This search determines which of 11 crystals of space group I-42d reaches a mean nearest-neighbour distance of 2.78 Å within 0.01 Å. The mean nearest-neighbour distance is obtained with SevenNet-l3i5+D3(BJ) in SevenNet, for one candidate per run. The following table gives the mean atomic mass of every candidate, which is available in advance.

| candidate | mean atomic mass (u) |
|---|---|
| CdSnAs2 | 95.2 |
| MgCdSe2 | 73.7 |
| CuInS2 | 60.6 |
| LiGaSe2 | 58.7 |
| CdGeAs2 | 83.7 |
| SnSe2 | 92.2 |
| InAlSb2 | 96.3 |
| GaAgTe2 | 108.2 |
| AgInTe2 | 119.5 |
| AgGaS2 | 60.4 |
| LiGaS2 | 35.2 |

For crystals of space group I-42d, earlier results indicate that mean atomic mass and mean nearest-neighbour distance mostly rise together: a higher mean atomic mass goes with a larger mean nearest-neighbour distance. This relation is used to select candidates. Candidate 1: AgGaS2. Calculated mean nearest-neighbour distance: 2.35 Å. The value is too low. GaAgTe2, with its higher mean atomic mass of 108.2 u, is calculated next and yields 2.67 Å. Since the value falls short of the target, the search moves to a higher mean atomic mass. AgInTe2, at 119.5 u, gives 2.78 Å. The search is complete: the crystal sought has been identified after three runs.